Search over biaxial strain in the (001) plane for a chosen mean nearest-neighbour distance of TeH2O3 (P1)

For TeH2O3 (P1), the biaxial strain in the (001) plane that gives a mean nearest-neighbour distance of 1.2525 Å, within 0.0007 Å, is sought with rev-vdW-DF2 calculations in VASP 6.6.1. Available settings for runs: -3.6, -2.4, -1.2 and 0 %, and none in between.

The first run, at 0 %, gives 1.2580 Å. It is known that stretching a crystal usually moves its atoms apart. With the current value too high, the next setting is −1.2 %, giving 1.2525 Å. That meets the target of 1.2525 Å within tolerance. The search stops here, after two runs.